### Searching crystals of three elements for a wanted density

The question here is which of 13 crystals of three elements reaches a density of 5.36 g/cm³, give or take 0.20 g/cm³. We calculated the density one candidate at a time, using PBE in Quantum ESPRESSO. For every candidate the mean atomic mass is already known, and we list it here.

\begin{tabular}{lrr}
\hline
candidate & structure & mean atomic mass (u) \\
\hline
TiCrTe2 & P-3m1 & 88.8 \\
Nb2CO & R-3m & 53.5 \\
MgZn2O3 & Ama2 & 33.8 \\
TaCuN2 & R-3m & 68.1 \\
Hf6BiSb & P-6m2 & 175.2 \\
Sr2Ni2O5 & P4/mmm & 41.4 \\
Cd3Hg2Te5 & R3m & 137.6 \\
SrTiO3 & Imma & 36.7 \\
Si2Ge3Pb & P3m1 & 80.2 \\
Al3Cu3Ir2 & P-6m2 & 82.0 \\
Hf2SN2 & P6\_3/mmc & 83.4 \\
ZrSi2C3 & P6\_3mc & 30.6 \\
Co2NiRh & P3m1 & 69.9 \\
\hline
\end{tabular}

Our choice was guided by earlier results for crystals of three elements, where those with a higher mean atomic mass mostly also have a higher density.

We started with SrTiO3, which gives 5.00 g/cm³. The value is below the target, so we picked Sr2Ni2O5, which has a higher mean atomic mass (41.4 u). Its result is 5.52 g/cm³. Sr2Ni2O5 gives 5.52 g/cm³, which meets the target. Altogether this took two runs.